Finding the biaxial strain in the (010) plane at which TaW2MoSe8 (Pmm2) reaches a target mean nearest-neighbour distance

Which biaxial strain in the (010) plane gives TaW2MoSe8 (Pmm2) a mean nearest-neighbour distance of 2.5476 Å, allowing 0.0010 Å? The answer comes from calculations with PBE+D3(BJ), run in VASP 6.6.1. Runs can only be done at -2, -1, 0, +1 and +2 %. Nothing in between is available.

We start at -2 % and obtain 2.5311 Å. We know that stretching a crystal usually moves its atoms apart. With the value so far too low, the next setting to try is 0 %. It gives 2.5423 Å.

A straight line through the two latest runs crosses the target at about +0.9 %. The run at +1 %, nearest to this, gives 2.5482 Å. After three runs, the setting +1 % gives 2.5482 Å and meets the target.